Which biaxial strain in the (100) plane gives SiGeN2O (P2_1) the band gap I wanted

I wanted to find the biaxial strain in the (100) plane at which SiGeN2O (P2_1) has a band gap of 5.16 eV, give or take 0.02 eV, and used mBJ in VASP 6.6.1 to get there. The crystal structures come from a prior PBE relaxation. I can only run the calculations at 0, +0.75, +1.5 and +2.25 %, so the answer has to come from one of those settings.

First I tried 0 %. That gives 5.27 eV.

With the first run placed at one end of the range of settings and its result too high, all remaining candidates lie on a single side. Among them, +0.75 % comes next, and it gives 5.16 eV.

This is close enough to 5.16 eV, so no further runs were needed.